This workflow looks for the biaxial strain in the (0001) plane that brings the volume per atom of NiBr2 (R-3m) to 22.62 Å³, with a tolerance of 0.03 Å³. The calculations use vdW-DF-C09 in SIESTA. No run can be made at settings other than 0, +0.8, +1.6 and +2.4 %.

Starting at 0 %, the calculation returns 22.37 Å³.
The next setting follows from the fact that stretching a crystal usually gives it more volume. Since the value so far is too low, the run is made at +0.8 %, and the result is 22.60 Å³.
The search is complete after two runs, because this value is within the tolerance.